Crystals of space group P4mm: locating a target minimum direct gap

Calculations with HSE06@PBE in GPAW, done one candidate at a time, are used to find which of 13 crystals of space group P4mm has a minimum direct gap of 3.08 eV within 0.20 eV. The geometries used here come from an earlier relaxation with r2SCAN.

For every candidate the mean atomic mass is already available:

```
candidate	mean atomic mass (u)
SnPbCl2F2	72.5
CaZrO3	35.9
SnPbO3	74.8
Pb2TeSe	155.2
SnPbBr2F2	87.3
WMoO6	47.0
PbZrO3	69.3
ZrGeO3	42.4
ZrHfSn2O6	60.3
MgZnO2	30.4
SnPbI2F2	103.0
HfPbO3	86.7
SrZrO3	45.4
```

In earlier results for crystals of space group P4mm, crystals whose mean atomic mass is higher mostly had a smaller minimum direct gap. The search follows this rule within the family. The search opens with CaZrO3, whose minimum direct gap comes out as 5.65 eV. With the result too high, SnPbI2F2 is chosen for its higher mean atomic mass of 103.0 u. It returns 2.54 eV. A straight line through the last two results puts the target at a mean atomic mass of about 91.3 u. Of the remaining candidates, SnPbBr2F2 comes nearest (87.3 u) and gives 3.15 eV. This crystal matches the target of 3.08 eV and is the one that was looked for. The search ends after three runs.